At which biaxial strain in the (001) plane does the strain normal to the plane of RuGe2 (Cmce) come to 1.4 %, within 0.2 %? We answer this with PET-MAD-S 1.6 calculations in UPET. Runs are available at -2, -1, +1 and +2 % and at no other setting.

Our first run uses +2 % and returns -2.4 %. With the value too low, the study turns to the side that the physics favours, because a crystal that is stretched in a plane usually gets thinner across it. It runs -1 % and obtains 1.3 %. This falls inside the tolerance, and no further run is needed.